Which pressure gives Mn3Al6CoCu2 (P4/mmm) the wanted mean nearest-neighbour distance

I looked for the pressure that gives Mn3Al6CoCu2 (P4/mmm) a mean nearest-neighbour distance of 2.4969 Å, allowing 0.0050 Å either way. The calculations use PBEsol in GPAW 26.7.0. The available runs cover 0, 5, 10 and 20 GPa and nothing in between.

The run at 0 GPa comes out at 2.5286 Å.
At this point the value was too high, and it is known that pressure usually brings the atoms closer together. Following that, I tried 5 GPa, which gave 2.4987 Å.
This result meets the target within the tolerance, and two runs were enough.